Question: which of 13 crystals that contain gallium reaches a minimum direct gap of 1.79 eV, within 0.10 eV? Candidates are taken one by one and calculated with LDA in Quantum ESPRESSO. Before these calculations, the structures had been relaxed with PBEsol.

Below, the candidates are listed with their known mean atomic masses.

<table>
<tr><th>candidate</th><th>mean atomic mass (u)</th></tr>
<tr><td>AlGaIn2O6 (P-6m2)</td><td>42.23</td></tr>
<tr><td>GaAlN2 (R-3m)</td><td>31.18</td></tr>
<tr><td>AlGa4As4P (I-4m2)</td><td>63.65</td></tr>
<tr><td>Ga5As3P2 (R3m)</td><td>63.53</td></tr>
<tr><td>Sc2AlGaO6 (R3)</td><td>28.26</td></tr>
<tr><td>ScGaO3 (R32)</td><td>32.54</td></tr>
<tr><td>Sc3GaN4 (Pmmm)</td><td>32.58</td></tr>
<tr><td>GaInN2 (R3m)</td><td>53.14</td></tr>
<tr><td>Sc2AlGaN4 (Cm)</td><td>30.33</td></tr>
<tr><td>AlGa2Sb3 (Imm2)</td><td>88.62</td></tr>
<tr><td>Sr2NbGaO6 (P4/mmm)</td><td>43.39</td></tr>
<tr><td>GaIn2AsP2 (I-4m2)</td><td>72.71</td></tr>
<tr><td>MgScGaO4 (R3m)</td><td>29.00</td></tr>
</table>

To choose among the candidates, we use what earlier results show for crystals that contain gallium: a higher mean atomic mass mostly comes with a smaller minimum direct gap.

For GaAlN2, the first candidate, the result is 2.63 eV. Above the target. Next is AlGaIn2O6, with a mean atomic mass of 42.23 u, which is higher. The calculation gives 2.12 eV. From the last two results, a straight line meets the target at a mean atomic mass of roughly 49.38 u. Among those left, GaInN2 is nearest with 53.14 u, and its result is 0.27 eV. A straight line through the last two results puts the target at a mean atomic mass of about 44.18 u. Of the crystals left, Sr2NbGaO6 comes nearest, at 43.39 u, and gives 1.47 eV. The runs are finished, with no crystal reaching the target. The search rule and the results collected so far suggest a mean atomic mass between 42.23 u and 43.39 u. Among the candidates not yet tried, none falls between these two values. The best result came from Sr2NbGaO6, at 1.47 eV.